## Finding the biaxial strain in the (001) plane that gives Si4Sn (I-4m2) the strain normal to the plane we want

Our task is to find the biaxial strain in the (001) plane at which Si4Sn (I-4m2) has a strain normal to the plane of 1.812 %, within 0.200 %. We shall do this by running PET-MAD-S 1.6 calculations in UPET. Runs are possible at -2, -1, +1 and +2 %, and at no other settings in between or beyond these.

At +1 %, the first run comes out at −0.879 %. At the moment the value is too low. It helps to recall that a crystal that is stretched in a plane usually gets thinner across it. Following this, we choose −1 %, and the result is 0.905 %.

A straight line through the last two runs reaches the target at about −2.0 %. The nearest setting available is −2 %, which gives 1.796 %. That falls within the tolerance, and the search is complete.